## Locating a crystal with a set minimum direct gap among crystals of space group P6_3mc

Which of 10 crystals of space group P6_3mc has a minimum direct gap of 2.1 eV, within 0.1 eV? The minimum direct gap is calculated with PBE0 in VASP, one candidate at a time. Structures were relaxed beforehand with PBEsol. Each candidate is listed with its known mean atomic mass:

```
candidate  mean atomic mass (u)
MgHgTe2                  120.02
HgZnTe2                  130.29
HgCdTe2                  142.05
NbInC2                    57.94
HgPbTe2                  165.75
MgTe                      75.95
ZnS                       48.72
CdTe                     120.00
ZnTe                      96.49
MgS                       28.18
```

The choice is guided by earlier results for crystals of space group P6_3mc: a higher mean atomic mass usually comes with a smaller minimum direct gap.

1. The search starts with MgS, which gives 5.3 eV.
2. Too high. Next is a crystal with a higher mean atomic mass: HgZnTe2, at 130.29 u. It gives 1.5 eV.
3. The last two results, joined by a straight line, suggest a mean atomic mass of about 114.17 u. The nearest candidate still available is CdTe at 120.00 u. It gives 2.3 eV.
4. Drawing a straight line through the two most recent results points to a mean atomic mass of roughly 122.57 u. Among the candidates left, MgHgTe2 lies closest, at 120.02 u, and its calculation returned 1.7 eV.

The search found no match. By the results and the search rule, the wanted crystal should have a mean atomic mass from 120.00 u to 120.02 u, and no untried candidate lies in that range. The closest result was 2.3 eV, for CdTe.